### Finding the biaxial strain in the (100) plane at which SnCl2 (Pnma) reaches a given density

The question was which biaxial strain in the (100) plane gave SnCl2 (Pnma) a density of 3.985 g/cm³, within 0.010 g/cm³. It was answered with calculations using rev-vdW-DF2 in VASP. The set of settings at which runs could be made was restricted to 0, +1.5, +3 and +4.5 %.

The first run, at +4.5 %, gave 3.854 g/cm³. The current value was too low, and stretching a crystal usually lowers its density. Accordingly, +1.5 % was chosen as the next setting. Its run gave 3.987 g/cm³. This met the target: at +1.5 % the value was 3.987 g/cm³, after two runs in total. Interpolated between the runs, the setting for exactly 3.985 g/cm³ was about +1.55 %.